# A target volume per atom among crystals with the Heusler structure that contain silicon

One of 13 crystals with the Heusler structure that contain silicon is to be found whose volume per atom is 10.81 Å³, to within 0.10 Å³. r2SCAN calculations in GPAW treat one candidate at a time.

For all candidates, the mean atomic mass is already available:

| candidate | mean atomic mass (u) |
|---|---|
| MgIr2Si | 109 |
| Li2CdSi | 39 |
| LiIr2Si | 105 |
| LiPd2Si | 62 |
| LiCu2Si | 41 |
| Ni2AuSi | 86 |
| Ni2SiGe | 55 |
| CrRu2Si | 71 |
| Ni2CuSi | 52 |
| LiCo2Si | 38 |
| LiNi2Si | 38 |
| Ru2SiGe | 76 |
| MnCo2Si | 50 |

The choice uses a trend from earlier results for crystals with the Heusler structure that contain silicon: where the mean atomic mass is higher, the volume per atom is mostly larger.

First candidate: LiCo2Si, with 10.03 Å³.

Since the value is too low, the next candidate has a higher mean atomic mass: Ni2CuSi, with 52 u. Result: 10.80 Å³.

This matches the target of 10.81 Å³, so this crystal is the one sought. The search ends after two runs.